PBE calculations in VASP 6.6.1, one candidate at a time, are used to find which of 12 crystals that contain barium reaches an effective hole mass of 2.38 mₑ within 0.10 mₑ.

Earlier calculations give the minimum direct gap of each candidate:

```
candidate    structure  minimum direct gap (eV)
Ba2MgB6O12         R-3                    5.511
BaCaZr2O6         Cmcm                    3.489
BaZn4Pb7S12         Pm                    1.608
BaSrTi2O6          R3m                    2.354
Ba4CaZr5O15       Cmmm                    3.324
Ba3ZrTiSnO9       Amm2                    2.699
Ba2TaAsO6        Fm-3m                    2.368
BaHfAl2O6          R32                    3.179
BaS2            I4/mmm                    1.663
BaMgSe2           R-3m                    1.844
BaSrMg4As4       P-3m1                    1.371
BaCaTi2O6        P-6m2                    1.619
```

Among crystals that contain barium, a larger minimum direct gap has mostly gone with a larger effective hole mass in earlier results, and this guides the search.

For BaSrMg4As4, the first candidate, the effective hole mass is 0.25 mₑ.

To raise the result, the next candidate has a larger minimum direct gap: BaCaZr2O6 at 3.489 eV, yielding 2.37 mₑ.

This crystal fulfils the requirement, and the search is complete after two runs.